**Searching crystals of space group P4/mmm for a chosen elastic constant C11**

We have 12 crystals of space group P4/mmm. We want one whose elastic constant C11 is 213.76 GPa, give or take 10.00 GPa. Candidates are calculated one by one with PBE in VASP. We start from known values. Earlier calculations give the volume per atom listed here for each candidate.

| candidate | volume per atom (Å³) |
|---|---|
| AuPd | 16.549 |
| TiPbTeO2 | 18.977 |
| Al2CuRh | 13.473 |
| CsPbBr2Cl | 41.599 |
| MgZnTe2 | 25.440 |
| Al2RhIr | 13.617 |
| CsCdIBr2 | 38.384 |
| LaAl2BiO6 | 10.992 |
| AgHgO | 18.839 |
| Fe2PdPt | 13.917 |
| CsBaBr2Cl | 48.774 |
| SrLi4Te2Br2 | 30.094 |

For crystals of space group P4/mmm, earlier results link volume per atom and elastic constant C11. Where the volume per atom is larger, the elastic constant C11 is mostly lower. That steers the search.

Start with AgHgO. The calculated elastic constant C11 is 62.78 GPa. That is too low. So we pick a crystal with a smaller volume per atom: Al2CuRh, whose volume per atom is 13.473 Å³. It gives 207.30 GPa. So this crystal is the one sought. We stop here.